Using LAMMPS with rigid-ion Morse, we searched for the strain along [0001] under uniaxial stress that brought the transverse strain of SrCaO2 (R-3m) to 0.9 %, within a tolerance of 0.1 %. Only the settings -2.4, -1.2, +1.2 and +2.4 % were available for the calculations.

We started at +1.2 % and obtained -0.4 %. It is known that a crystal that is stretched in one direction usually shrinks across it. As the current value was too low, -2.4 % was tried next and yielded 0.8 %. This value fell within the tolerance, so the search was concluded after two runs.